Our task is to find a crystal. It should have an electron affinity of 4.553 eV, within 0.070 eV. The candidates are 10 single layers, and we calculate them one by one with PBEsol in Quantum ESPRESSO 7.5. The crystal structures were relaxed before these calculations. This was done with another method, PBE.

Here is a table of the band gap for all candidates. The values come from earlier calculations.

| candidate | band gap (eV) |
|---|---|
| WMoSe4 | 1.47 |
| SnPbBr4 | 2.15 |
| InTe | 1.34 |
| ZrSnS4 | 0.23 |
| WMoSe2S2 | 1.57 |
| In2TeS | 1.29 |
| TiSe2 | 0.52 |
| NbReS4 | 1.22 |
| NbIBrO | 0.87 |
| Mo3Se2S4 | 1.59 |

Earlier results for single layers show a trend. Those with a larger band gap mostly have a smaller electron affinity. We use this to guide our choice.

We start with Mo3Se2S4. The calculation gives 4.153 eV.

The result is below what we want. We turn to In2TeS, which has a smaller band gap of 1.29 eV. Its calculation gives 4.451 eV.

By a straight line through the last two points, the target lies near 1.19 eV in band gap. NbReS4 (1.22 eV) is nearest and gives 4.550 eV.

The result for NbReS4 is 4.550 eV. That lies within the tolerance. The search ends here.